Which of 11 crystals of space group C2 has a band gap of 5.818 eV, within 0.050 eV? We calculate the band gap for one candidate at a time, with r2SCAN in GPAW.

Earlier calculations give the mean nearest-neighbour distance of each candidate. The table lists them.

| candidate | mean nearest-neighbour distance (Å) |
|---|---|
| HfSi2O6 | 1.66 |
| Nb3AsP2 | 2.55 |
| Ga2In3As5 | 2.52 |
| Ta2Nb4CN2 | 2.16 |
| Ta3Si2Ge4 | 2.61 |
| Al2B3As5 | 2.17 |
| Si3Ge | 2.40 |
| Ge3Sn3N8 | 1.89 |
| ZrHfTi2Si4Ge4 | 2.63 |
| Ti3TaSi4Ge4 | 2.55 |
| AlIn3As2P2 | 2.47 |

For crystals of space group C2, earlier results link the two properties: when the mean nearest-neighbour distance is larger, the band gap is mostly smaller. We choose candidates with this in mind.

First we calculate Ti3TaSi4Ge4. We get 0.000 eV.

The result lies below the target. The next candidate needs a smaller mean nearest-neighbour distance. We take HfSi2O6 (1.66 Å) and get 5.799 eV.

Target met: HfSi2O6 yields 5.799 eV. This takes two runs.